Which biaxial strain in the (10-10) plane gives LuCuSn (P6_3mc) a strain normal to the plane of -0.5 %? The tolerance is 0.1 %. Runs with r2SCAN in GPAW 26.7.0 settle this. Only the settings -1.6, -0.8, +0.8 and +1.6 % are available for runs.

The first run, at -1.6 %, gives 1.1 %.
The result up to now is too high. The relevant fact is that a crystal that is stretched in a plane usually gets thinner across it. This points toward +0.8 %. At +0.8 % the value is -0.5 %.
This is close enough to the target. No further runs are needed.